### Finding the biaxial strain in the (0001) plane that gives YMoSe3 (P3m1) its wanted maximum atomic spin moment

The task: find the biaxial strain in the (0001) plane that gives YMoSe3 (P3m1) a maximum atomic spin moment of 0.941 μB, within 0.020 μB. We use LDA in PySCF. We use crystal structures that PBE+D3(BJ) relaxed beforehand. Only the settings 0, +1.2, +2.4 and +3.6 % are available for a run, and the search stays within them.

The first run, at +2.4 %, gives 1.124 μB.

Too high, and with only one run we cannot yet choose a direction. At 0 %, the second run yields 0.928 μB.

With this value inside the tolerance, no further run is needed.